## Search among crystals of three elements for a target volume per atom

Among 8 crystals of three elements, a crystal with a volume per atom of 9.968 Å³, within 0.200 Å³, is sought. Each volume per atom comes from an r2SCAN+D3(BJ) calculation in VASP, done one candidate after another. For every candidate, the mean atomic mass is known in advance:

```
candidate  structure  mean atomic mass (u)
LiSbS2          C2/c                  48.2
TaInSe4        P-6m2                 101.9
AlB7As8         Fmm2                  43.9
In2SeS            Cm                  85.2
Al3B5N8         P3m1                  15.4
Al4As3P        P-43m                  45.5
TaPtSe4         P2/m                 115.3
ZrSn3S8         C2/m                  58.7
```

Guiding the choice here is a trend from earlier results for crystals of three elements, in which a higher mean atomic mass mostly comes with a larger volume per atom.

The search begins with LiSbS2, which gives 20.454 Å³.

Al3B5N8 follows, as its mean atomic mass of 15.4 u is lower and the last result was too high. The result is 10.072 Å³.

That value lies within the tolerance, and the search among crystals ends here after two runs.